We are looking among 13 crystals that contain aluminium for one with an effective hole mass of 1.8 mₑ, give or take 0.1 mₑ. Candidates are calculated one by one with PBEsol in GPAW 26.7.0.

We already have the band gap of every candidate from earlier calculations. The table sums it up.

| candidate | structure | band gap (eV) |
|---|---|---|
| Al5Sb3AsP | Cm | 0.7 |
| Al7GaSb4As4 | Cm | 0.5 |
| HfAl2PbO6 | R32 | 2.3 |
| Sc3AlInN5 | Cm | 1.1 |
| MgZn2Al2Si3N8 | Pm | 2.1 |
| Al2S3 | R3 | 1.9 |
| Al3InO6 | R32 | 3.7 |
| TaAlO4 | I-4m2 | 2.3 |
| Li2AlGaTe4 | Pc | 1.8 |
| AlGa2As3 | P-4m2 | 0.8 |
| AlGaSbAs | I2_12_12_1 | 0.7 |
| Al5As4P | Cm | 1.3 |
| AlGa4As5 | I-4 | 0.7 |

Earlier results for crystals that contain aluminium show that a larger band gap mostly goes with a larger effective hole mass. We use that to guide the choice. Starting with AlGa4As5, we get an effective hole mass of 0.1 mₑ. The result is below target, so a larger band gap is called for. HfAl2PbO6 has 2.3 eV and comes out at 1.2 mₑ. That is too low, so we move to a crystal with a larger band gap: Al3InO6, at 3.7 eV. It gives 1.8 mₑ. The search is done, since this crystal is the match. Total: three runs.